# Finding a match for a given minimum direct gap in crystals that contain indium

There are 12 crystals that contain indium. We need one with a minimum direct gap of 1.299 eV within 0.080 eV. Each candidate is run separately with LDA in ABINIT. The crystal structures were relaxed beforehand with PBEsol. The table lists the known mean atomic mass of each candidate.

```
candidate,structure,mean atomic mass (u)
Al3InAs4,P-43m,61.9
InBN2,P-4m2,38.4
GaIn3P4,R3m,67.3
AlGa2In2N5,R-3m,46.6
Ba3In2O6,I4/mmm,67.1
Ga3InP4,R3m,56.0
GaInBP3,P3m1,48.0
Al2InBN4,P3m1,29.5
GaIn2AsP2,I-4m2,72.7
Al2GaInN4,P3m1,36.8
Al2GaInO6,Pm,33.5
Al2GaInN4,I-4,36.8
```

Earlier results for crystals that contain indium show that a higher mean atomic mass mostly goes with a smaller minimum direct gap. This guides the choice. We start with Al3InAs4. Result: 1.163 eV. Too low. Next is a crystal with a lower mean atomic mass: GaInBP3, at 48.0 u. It gives 0.213 eV. GaInBP3 breaks the rule of thumb. Its result is further from the target, so the mean atomic mass alone is not enough. The search continues. As the value is too low, I went on to Al2InBN4, whose mean atomic mass of 29.5 u is lower. The calculation gives 1.280 eV. This crystal fits the target 1.299 eV. The search ends here, after three runs.